Out of 8 crystals of space group P-31m, the goal is one with a minimum direct gap of 2.0 eV, within 0.1 eV. Candidates are calculated one after another with WC in Quantum ESPRESSO. Before these calculations, the structures had been relaxed with a different method, PBEsol.

The table below gives the known mean atomic mass of each candidate.

```
candidate,mean atomic mass (u)
CdAs2O6,40
PbAs2O6,50
HgAs2O6,50
Tl2MoO6,67
Al2MoO6,27
In2MoO6,47
SrAs2O6,37
La2MoO6,52
```

What helps in picking candidates is that, for crystals of space group P-31m, earlier results mostly pair a higher mean atomic mass with a smaller minimum direct gap.

For HgAs2O6, the first one tried, the minimum direct gap is 1.4 eV. The result is below the target, so I moved to a crystal with a lower mean atomic mass, namely CdAs2O6 (40 u). That gives 2.4 eV. The linear estimate through the last two runs is a mean atomic mass near 44 u. The best match left is In2MoO6, with 47 u, giving 2.1 eV. So this crystal is the one, found after three runs.